Which of 9 crystals of two elements has a maximum zone-centre phonon frequency without LO shift of 666.7 cm⁻¹, within 30.0 cm⁻¹? I calculate the maximum zone-centre phonon frequency without LO shift with PET-OMAD-S in UPET 0.3.1, one candidate at a time. Below, each candidate is listed with its mean atomic mass, which I already have.

```json
[
  {"candidate": "SrGa2", "structure": "P6/mmm", "mean atomic mass (u)": 76},
  {"candidate": "CO2", "structure": "I-42d", "mean atomic mass (u)": 15},
  {"candidate": "PtRh", "structure": "R-3m", "mean atomic mass (u)": 149},
  {"candidate": "IrSe2", "structure": "Pa-3", "mean atomic mass (u)": 117},
  {"candidate": "YCu5", "structure": "P6/mmm", "mean atomic mass (u)": 68},
  {"candidate": "KN3", "structure": "P4/mmm", "mean atomic mass (u)": 20},
  {"candidate": "ZnO", "structure": "wurtzite", "mean atomic mass (u)": 41},
  {"candidate": "TiAl3", "structure": "I4/mmm", "mean atomic mass (u)": 32},
  {"candidate": "TiO2", "structure": "P4_2/nmc", "mean atomic mass (u)": 27}
]
```

In earlier results for crystals of two elements, the maximum zone-centre phonon frequency without LO shift mostly went down when the mean atomic mass went up. This guides the search.

For IrSe2, the first candidate, the maximum zone-centre phonon frequency without LO shift comes out as 236.7 cm⁻¹. Below the target. A crystal with a lower mean atomic mass comes next, SrGa2 with 76 u, giving 223.4 cm⁻¹. With SrGa2 the result went the wrong way, which shows that the mean atomic mass is not the only factor. I carry on. The next candidate, ZnO, was chosen for its lower mean atomic mass of 41 u, because the previous value was too low. It gave 524.4 cm⁻¹. A straight line through the last two results puts the target at a mean atomic mass of about 24 u. Of the candidates left, TiO2 comes nearest, with 27 u, and it gives 651.2 cm⁻¹. The result lies within the tolerance, so this crystal is the one sought.